Calculations with r2SCAN in VASP 6.6.1 were used to find at which share of Lu replaced by Sc the formation energy of LuOs2 (P6_3/mmc) came to -0.438 eV/atom, within 0.001 eV/atom. At no setting other than 0, 25, 50, 75 and 100 % was a run possible.

A first calculation at 75 % yielded -0.444 eV/atom.

The result fell short of the target, but one run alone did not indicate the direction. A second run at 25 % gave -0.434 eV/atom.

The straight line through the two most recent results crossed the target near 45 %. At 50 %, the nearest available setting, the result was -0.438 eV/atom.

This met the tolerance, and the search stopped after three runs.

The runs described above are listed below in the order in which they were made.

| share replaced (%) | formation energy (eV/atom) |
|---|---|
| 75 | -0.444 |
| 25 | -0.434 |
| 50 | -0.438 |